## Selecting among crystals that contain tin by band gap

The task is to find, among 10 crystals that contain tin, a crystal whose band gap is 1.1 eV within 0.1 eV. Each candidate is calculated in turn with r2SCAN, using VASP 6.6.1. The geometries are those obtained by relaxing each crystal with PBE.

The following table gives the known mean atomic mass for every candidate.

\begin{tabular}{lrr}
\hline
candidate & structure & mean atomic mass (u) \\
\hline
Si4GeSn & Imm2 & 50.6 \\
SnPb4Se5 & R-3m & 134.2 \\
Sc2GeSnO6 & R3 & 37.7 \\
Na2InSn & P6\_3/mmc & 69.9 \\
PrLuSn6 & P4/mmm & 128.5 \\
K4Si9Sn3P12 & Pm & 40.6 \\
Si3Sn & R3m & 50.7 \\
Cs2SnPbBr6 & P4/mmm & 107.1 \\
InAu2Sn & F-43m & 156.9 \\
Ge2Sn & P-6m2 & 88.0 \\
\hline
\end{tabular}

Earlier results for crystals that contain tin show that those with a higher mean atomic mass mostly have a smaller band gap. This guides the choice of the next candidate.

1. First comes Ge2Sn, whose band gap is 0.0 eV.
2. Below the target: the next choice is K4Si9Sn3P12, with a lower mean atomic mass of 40.6 u, giving 1.1 eV.

That meets the tolerance. The search ends here after two runs.